I ask at which strain along [100] under uniaxial stress the band gap of Mg2SeS (P-4m2) reaches 3.82 eV, within 0.01 eV, and answer it with mBEEF calculations in VASP 6.6.1. Calculations can be done at -3, -2, -1 and 0 % and at no other settings.

A first calculation at 0 % yields 3.95 eV. I began at an extreme setting, and the value came out too high. That leaves the settings on a single side, and of these I take -2 % next. The result is 3.87 eV. Drawing a straight line through the two latest results, I expect the target at roughly -3.3 %. The nearest setting I can use is -3 %. It gives 3.82 eV. The result falls inside the tolerance, and I stop the search at this point.